Target: density of 5.3 g/cm³, tolerance 0.2 g/cm³, among 14 crystals that contain silicon. Density is computed per candidate, using SevenNet-l3i5+D3(BJ) in SevenNet 0.13.0. Available beforehand: mean atomic mass for every candidate.

| candidate | structure | mean atomic mass (u) |
|---|---|---|
| ZnSiN2 | R3m | 30.37 |
| SiO2 | P6_3/mmc | 20.03 |
| TiSi3O8 | Immm | 21.68 |
| Co4Si3Ge | R3 | 49.08 |
| SiGe2Sn3N8 | Pm | 45.82 |
| Si2GeO6 | C2 | 24.98 |
| SiGe5Sn2 | I-4 | 78.58 |
| ZrSi5N8 | R-3m | 24.55 |
| HfSiO4 | P-4m2 | 45.10 |
| ZrSiC2 | P6_3mc | 35.83 |
| Ca2TiSiO6 | P4/mmm | 25.21 |
| SiGeO4 | F-43m | 27.45 |
| Ca2SiCO6 | R32 | 21.62 |
| Si2CSO | Cc | 23.25 |

Among crystals that contain silicon, earlier results link a higher mean atomic mass to a higher density in most cases. The search uses this to pick the next candidate. First candidate: SiGeO4. Density: 2.4 g/cm³. This lies below the target. A crystal with a higher mean atomic mass is tried next: SiGe2Sn3N8, at 45.82 u. The result is 5.4 g/cm³. Match found after two runs: this is the crystal that was sought.